In this exercise we look among 10 films with (100) faces for one with an ionisation energy of 7.264 eV, within 0.100 eV. The ionisation energy is calculated for one candidate at a time with LAK in VASP. The crystal structures used here had been relaxed beforehand with PBEsol. The table below lists the band gap of every candidate, taken from earlier calculations.

| candidate | crystal structure | film | band gap (eV) |
|---|---|---|---|
| In3Sb2As(100) | I-4m2 | 4.5 Å | 1.169 |
| KCu3S2(100) | C2/m | 13.2 Å | 0.503 |
| GeO2(100) | rutile | 11.1 Å | 2.985 |
| AlIn2Sb3(100) | I-4m2 | 9.1 Å | 1.008 |
| Al2O3(100) | – | 12 Å, Al at the surface | 5.297 |
| BaSrH2Cl2(100) | – | 9 Å, Sr at the surface | 4.551 |
| BaHCl(100) | – | 9 Å, Ba at the surface | 4.154 |
| Hf2SeO3(100) | – | 10 Å, Se at the surface | 1.300 |
| ScInO3(100) | C2/m | 11.5 Å | 2.595 |
| AlGa2SbAs2(100) | Imm2 | 8.3 Å | 1.126 |

We can guide the search with a trend seen in earlier results for films with (100) faces: where the band gap is larger, the ionisation energy is mostly higher as well.

The calculation for BaSrH2Cl2(100), our first candidate, yields 5.909 eV.

Too low. A crystal with a larger band gap should bring us closer, so we try Al2O3(100) with 5.297 eV, which gives 7.328 eV.

The search among the crystals is complete, since this one meets the target of 7.264 eV.